Among 16 crystals that contain copper, one with a formation energy of −2.66 eV/atom, within 0.10 eV/atom, is sought. The formation energy is obtained with PBE+U in VASP 6.6.1, one candidate per run. Each candidate's mean atomic mass is known beforehand and is given in the table below.

\begin{tabular}{lrr}
\hline
candidate & structure & mean atomic mass (u) \\
\hline
K2MnCuF6 & P4mm & 31 \\
V2Cu5O6 & P1 & 40 \\
Fe2Cu2O3 & I4\_1/amd & 41 \\
Na2MnCuF6 & P4mm & 28 \\
GdMg2Cu9 & P6\_3/mmc & 65 \\
Ba2MnCu2O5 & Cmmm & 54 \\
EuAlCuF6 & P-31c & 40 \\
Gd3Ga4Cu4 & Cm & 91 \\
KCoCuF5 & Imma & 32 \\
Co5CuO8 & R-3m & 35 \\
EuCu9Si4 & I4/mcm & 60 \\
EuAl6Cu6 & C2/m & 53 \\
BaV2CuF11 & I4/m & 34 \\
EuCd4Cu & P-62m & 111 \\
Cs2VCuO4 & Cmc2\_1 & 56 \\
RbGd2CuSe4 & Cmcm & 97 \\
\hline
\end{tabular}

For crystals that contain copper, earlier results link a higher mean atomic mass with a higher formation energy in most cases. Candidates are picked on that basis. The search starts with Ba2MnCu2O5, which gives −1.94 eV/atom. Since the value is above the target, a crystal with a lower mean atomic mass is chosen next. This is Co5CuO8 (35 u), which gives −1.29 eV/atom. The value for Co5CuO8 went the wrong way, which shows that mean atomic mass does not fully determine the result. The search continues. Since the value is above the target, a crystal with a lower mean atomic mass is chosen next. This is Na2MnCuF6 (28 u), which gives −2.59 eV/atom. The result matches the target of −2.66 eV/atom within the tolerance, so this crystal is the one sought.